The aim is to identify, among 12 crystals with the antifluorite structure, one with a minimum optical phonon frequency of 303.60 cm⁻¹ within 9.00 cm⁻¹. The candidates are calculated one after the other with PBE in Quantum ESPRESSO. The following table gives the mean atomic mass of the candidates, which is available before any calculation is made.

\begin{tabular}{lr}
\hline
candidate & mean atomic mass (u) \\
\hline
Rh2P & 78.9 \\
Mg2Pb & 85.3 \\
Rb2Te & 99.5 \\
Mg2Sb & 56.8 \\
Li2O & 10.0 \\
Ga2Au & 112.1 \\
Ga2Pt & 111.5 \\
Rb2Se & 83.3 \\
V2Ni & 53.5 \\
Li2Se & 31.0 \\
Mg2Ge & 40.4 \\
Na2Se & 41.7 \\
\hline
\end{tabular}

For crystals with the antifluorite structure, a higher mean atomic mass has mostly been found to go with a lower minimum optical phonon frequency in earlier results, and the choice of the next candidate is guided accordingly.

The search begins with V2Ni, and its minimum optical phonon frequency is found to be 213.43 cm⁻¹.

This result is too low, so a crystal with a lower mean atomic mass is taken next: Li2Se, with a mean atomic mass of 31.0 u. It gives 268.68 cm⁻¹.

If the last two results are joined by a straight line, the target corresponds to a mean atomic mass of about 16.8 u. Among the remaining crystals, Li2O, at 10.0 u, lies nearest. It yields 423.83 cm⁻¹.

It is expected, on the evidence of the completed runs and of the search rule, that the wanted crystal has a mean atomic mass between 10.0 u and 31.0 u. No untried candidate is found in this interval, so the search ends here. Of the crystals computed, Li2Se came closest, with 268.68 cm⁻¹.